## Setting the mean nearest-neighbour distance of InSb (wurtzite) by means of biaxial strain in the (0001) plane

The task is to find the biaxial strain in the (0001) plane at which the mean nearest-neighbour distance of InSb (wurtzite) reaches 2.7778 Å, within 0.0020 Å. Calculations with LDA in VASP answer this. Calculations are available only at -2, -1, 0, +1 and +2 %.

A first calculation at +1 % yields 2.8079 Å.

A result that is too high calls for a change of setting. The change is chosen because stretching a crystal usually moves its atoms apart. -1 % is taken next. It yields 2.7789 Å. The result matches the target of 2.7778 Å within the tolerance. No further run is needed.